Biaxial strain in the (001) plane as a handle on the maximum zone-centre phonon frequency without LO shift of CsBr (rock salt)

For CsBr (rock salt), we want the biaxial strain in the (001) plane that gives a maximum zone-centre phonon frequency without LO shift of 99.92 cm⁻¹ within 1.00 cm⁻¹. Calculations with MACE-MPA-0 in MACE 0.3.16 settle this. The set of possible settings is limited to -4.5, -3, -1.5 and 0 %.

The search begins with a run at 0 %, which gives 72.40 cm⁻¹. An extreme setting was used first, and the result was too low. The remaining candidates all lie on one side of it. Next is -3 %, with a result of 90.97 cm⁻¹. A straight line through the last two runs reaches the target at about -4.4 %. The nearest available setting is -4.5 %, which gives 100.38 cm⁻¹. This meets the target of 99.92 cm⁻¹ within the tolerance, so no further runs are needed. In total the search took three runs.